# Finding the biaxial strain in the (001) plane that gives ZrO2 (P4_2/nmc) a chosen mean nearest-neighbour distance

We want the biaxial strain in the (001) plane at which ZrO2 (P4_2/nmc) has a mean nearest-neighbour distance of 2.062 Å. A deviation of up to 0.001 Å is acceptable. The calculations use PBEsol in VASP. Runs are available only at -2.4, -1.6, -0.8 and 0 %.

We begin at 0 %. The result is 2.077 Å. At this point the value is too high. A known fact helps here: stretching a crystal usually moves its atoms apart. It points the search toward −0.8 %. The value for −0.8 % is 2.069 Å. Draw a straight line through the last two results. It meets the target near −1.50 %. We run the nearest setting, −1.6 %, and get 2.061 Å. The result is close enough to 2.062 Å. The search is complete after three runs.